For GeO2 (rutile), I searched for the biaxial strain in the (001) plane that gives a volume per atom of 9.6 Å³ within 0.1 Å³, using PET-OMat-S in UPET. There are no runs outside -1.2, 0, +1.2 and +2.4 %, so intermediate settings cannot be checked.

I began at 0 % and got 9.8 Å³.

The value so far is too high. Since stretching a crystal usually gives it more volume, the next setting to try is -1.2 %, which gives 9.6 Å³. That is close enough to 9.6 Å³ to be within the tolerance, so no further runs are needed.